I want to know at what biaxial strain in the (100) plane the mean nearest-neighbour distance of ZrPtS4 (P2/m) comes to 2.442 Å, within 0.001 Å, and I determine this from r2SCAN+D3(BJ)-ATM calculations run in the unnamed code. Runs are available only at -1.6, -0.8, 0, +0.8 and +1.6 %.

A first calculation at -0.8 % yields 2.445 Å.

Status: the value is too high. From physics, stretching a crystal usually moves its atoms apart. I therefore ran -1.6 % next, which returned 2.442 Å. That meets the target within tolerance. I ended the search after two runs.